The aim is to identify, among 11 crystals of space group I-4m2, a crystal with a minimum direct gap of 1.68 eV within 0.10 eV, calculating the minimum direct gap of one candidate after another with LDA in VASP 6.6.1. Earlier calculations have already provided the formation energy of every candidate, summarised in the table that follows.

| candidate | formation energy (eV/atom) |
|---|---|
| Zn4CdS5 | -0.84 |
| TaNbB2O8 | -3.10 |
| LuTaO4 | -3.64 |
| LuScAs2O8 | -2.65 |
| TaNbIn2O8 | -2.37 |
| Ga2InN3 | -0.56 |
| Si4GeC5 | -0.12 |
| YNbSiGeS8 | -0.94 |
| TaNbAl2O8 | -3.21 |
| TaNbGa2O8 | -2.69 |
| Al2GaAs3 | -0.42 |

Within crystals of space group I-4m2, previous results suggest that a higher formation energy usually comes with a smaller minimum direct gap, so the formation energy serves as a guide. The crystal Si4GeC5 comes first, and its minimum direct gap turns out to be 1.51 eV. Since the result lies below the target, the next candidate should have a lower formation energy. The crystal Al2GaAs3, with -0.42 eV/atom, gives 1.25 eV. For Al2GaAs3 the result departed from the target against expectation, showing that the formation energy is only part of the picture. The search carries on from here. To bring the result up, a crystal with a lower formation energy is needed, and Zn4CdS5, with a formation energy of -0.84 eV/atom, gives 1.74 eV. This meets the target of 1.68 eV within the tolerance, so this crystal is the match, after three runs.